This search covers 12 films with (100) faces. The target is a surface energy of 2.0 J/m², within 0.1 J/m², calculated with PBE in CP2K for one candidate at a time.

From earlier calculations, the candidates have the following values of mean nearest-neighbour distance.

<table>
<tr><th>candidate</th><th>crystal structure</th><th>film</th><th>mean nearest-neighbour distance (Å)</th></tr>
<tr><td>ScGaO3(100)</td><td>C2/m</td><td>12.7 Å</td><td>1.91</td></tr>
<tr><td>ZrNiSi2(100)</td><td>Pmn2_1</td><td>3.8 Å</td><td>2.43</td></tr>
<tr><td>TaMoN(100)</td><td>P4/nmm</td><td>6.2 Å</td><td>2.09</td></tr>
<tr><td>NiPtGe2(100)</td><td>Pmn2_1</td><td>7.2 Å</td><td>2.42</td></tr>
<tr><td>GeSnO4(100)</td><td>Cmmm</td><td>9.7 Å</td><td>1.94</td></tr>
<tr><td>CaTa2O6(100)</td><td>P4_2/mnm</td><td>9.8 Å</td><td>1.95</td></tr>
<tr><td>CoNiSi2(100)</td><td>P2_1</td><td>8.9 Å</td><td>2.28</td></tr>
<tr><td>HfO2(100)</td><td>P4_2/nmc</td><td>12.6 Å</td><td>2.04</td></tr>
<tr><td>Cu2Pd5(100)</td><td>C2/m</td><td>5.5 Å</td><td>2.63</td></tr>
<tr><td>ZrPtSi2(100)</td><td>Pmn2_1</td><td>8.1 Å</td><td>2.55</td></tr>
<tr><td>NbNO(100)</td><td>I4_1md</td><td>7.8 Å</td><td>1.92</td></tr>
<tr><td>RuAs2(100)</td><td>Pnnm</td><td>8.1 Å</td><td>2.43</td></tr>
</table>

Earlier results for films with (100) faces show that those with a larger mean nearest-neighbour distance mostly have a higher surface energy. This guides the choice of candidates.

The first candidate is HfO2(100), whose surface energy comes out as 1.5 J/m². The value lies below the target. The next candidate has a larger mean nearest-neighbour distance: CoNiSi2(100), at 2.28 Å, which gives 2.0 J/m². This crystal fulfils the requirement. No further candidates are examined.